We want the biaxial strain in the (0001) plane at which Zn8Se3S5 (P3m1) has a density of 4.56 g/cm³. A deviation of up to 0.01 g/cm³ is acceptable. The calculations use Stillinger-Weber in LAMMPS. Only the settings 0, +1, +2 and +3 % are open to us.

The starting point is +3 %. There the value is 4.41 g/cm³.

At this point the value is too low. A known fact helps here: stretching a crystal usually lowers its density. It points the search toward +2 %. The value for +2 % is 4.46 g/cm³.

A linear estimate from the last two runs points to about 0.0 %. The closest setting we can use is 0 %. The result there is 4.56 g/cm³.

The target was 4.56 g/cm³. This result lies within the tolerance, so we stop after three runs.

All runs so far are collected below in the order in which they were carried out.

<table>
<tr><th>strain (%)</th><th>density (g/cm³)</th></tr>
<tr><td>3</td><td>4.41</td></tr>
<tr><td>2</td><td>4.46</td></tr>
<tr><td>0</td><td>4.56</td></tr>
</table>